**Finding the crystal among crystals that contain platinum with the wanted net spin moment per atom**

This search goes through 11 crystals that contain platinum looking for a net spin moment per atom of 1.135 μB, within 0.030 μB. We run PBEsol in SIESTA 5.4.2 on one candidate at a time. The crystal structures were relaxed beforehand with LDA.

Here is the density of states near the Fermi level of every candidate, as found in earlier calculations.

| candidate | structure | DOS within 0.2 eV of the Fermi level (states/eV per atom) |
|---|---|---|
| FeCoNi4Pt2 | Pmmm | 1.202 |
| Co5Pd2Pt | P3m1 | 0.913 |
| CrFeNi4Pt2 | Pmmm | 1.078 |
| MnFeNi4Pt2 | Pmmm | 0.767 |
| CoNi4PdPt2 | Pmmm | 1.322 |
| NiPt | R-3m | 1.467 |
| CoNi4Pt2Ru | Pmmm | 1.500 |
| FeNi4PdPt2 | Pmmm | 1.095 |
| TiFeNi4Pt2 | Pmmm | 0.568 |
| MnCoNi3Pt3 | P-4m2 | 1.355 |
| CoPt | R-3m | 1.015 |

Earlier results for crystals that contain platinum show that those with a higher density of states near the Fermi level mostly have a smaller net spin moment per atom. We use this to guide the choice.

Our first calculation, for MnFeNi4Pt2, gives 1.193 μB. To bring the value down to the target, we chose a crystal with a higher density of states near the Fermi level, namely Co5Pd2Pt at 0.913 states/eV per atom. The result is 1.130 μB. This is the one we were looking for, found after two runs.